# Tuning the minimum direct gap of AlGa2N3 (P3m1): a search over biaxial strain in the (0001) plane

The aim is to find the biaxial strain in the (0001) plane at which the minimum direct gap of AlGa2N3 (P3m1) reaches 2.110 eV, to within 0.004 eV. This is determined from calculations with PBE+D3(BJ) in CP2K 2026.2. Before these calculations, the structures had been relaxed using PBE. Results can only be obtained for 0, +0.5, +1 and +1.5 %.

Starting at 0 %, the result is 2.192 eV. A value above the target from the first run, taken at an end of the range, leaves only one direction open. Next in that direction is +0.5 %, with a result of 2.166 eV. A straight line through the last two runs reaches the target at about +1.58 %. The nearest available setting is +1.5 %, which gives 2.108 eV. This meets the target within the tolerance, so the search is complete after three runs.